Calculations with Stillinger-Weber in LAMMPS 22 Jul 2025 were run to find the share of Se replaced by S that brought the density of Zn4HgTe2Se3 (R3m) to 5.949 g/cm³ within 0.030 g/cm³. No runs could be made outside the settings 0, 33.3, 66.7, 83.3 and 100 %.

At 83.3 %, the initial run yielded 5.714 g/cm³. The result fell short of the target, and a single run did not show which way to go. A second run at 33.3 % gave 5.967 g/cm³. At 33.3 %, the value of 5.967 g/cm³ was within tolerance, and the search ended after two runs. By interpolating between the runs, 5.949 g/cm³ itself corresponded to roughly 36.9 %.